At which strain along the line at right angles to a shortest lattice vector under uniaxial stress does the ionisation energy of Sn3Se4S2 (single layer) come to 6.36 eV, within 0.01 eV? I answered this with PBE calculations in CP2K. Runs can be done at -2, -1, 0, +1 and +2 % and at no other setting.

I started at 0 %, which gave 6.32 eV. The value is too low, and one run alone does not show the direction. A second run at +1 % gave 6.34 eV.

The last two runs put the target at about +2.0 % on a straight line. At +2 %, the nearest available setting, I got 6.36 eV. Since this lies within the tolerance, no further runs were needed. The search took three runs in total.